Reaching a target density in AuRuGe2 (Pmn2_1) by adjusting the biaxial strain in the (100) plane

We want to find the biaxial strain in the (100) plane at which AuRuGe2 (Pmn2_1) has a density of 11.31 g/cm³, give or take 0.01 g/cm³. To find it, we run PBEsol calculations in GPAW 26.7.0. The available settings are limited to -2, -1, 0, +1 and +2 %.

At -1 %, the first calculation yields 11.46 g/cm³.

Our current value is too high, and stretching a crystal usually lowers its density. The search therefore moves to 0 %, which gives 11.37 g/cm³.

A linear estimate from the last two runs points to about +0.7 %. The nearest setting we can use is +1 %, and it gives 11.31 g/cm³.

This is close enough to the target, and no further runs are needed.